Finding the biaxial strain in the (10-10) plane that gives ZnSe (wurtzite) a target strain normal to the plane

We look for the biaxial strain in the (10-10) plane at which ZnSe (wurtzite) has a strain normal to the plane of −0.8 %, within 0.2 %, using PBE calculations in GPAW. Calculations are available only at the following settings: -2.4, -1.2, +1.2 and +2.4 %.

The search begins at −2.4 %, with a result of 2.0 %. So far the result is too high. It is known that a crystal that is stretched in a plane usually gets thinner across it. The search therefore continues with +1.2 % and obtains −0.9 %. With this value inside the tolerance, no further runs are needed.